The question is what strain along [001] under uniaxial stress brings the mean nearest-neighbour distance of ZnSe (zinc blende) to 2.4406 Å, give or take 0.0004 Å. It is settled by PBEsol calculations in VASP 6.6.1. Runs are possible only at -2, -1, 0, +1 and +2 %.

The search begins at 0 %, which gives 2.4413 Å.

So far the result is too high. It is known that stretching a crystal usually moves its atoms apart. The search therefore moves to -1 %, which gives 2.4394 Å.

The results for -1 % and 0 % lie on either side of 2.4406 Å. These are adjacent settings, so there is nothing left to try, and neither is within the tolerance. Of the two, 0 % comes closer with 2.4413 Å. Interpolating linearly gives about -0.4 % for the target.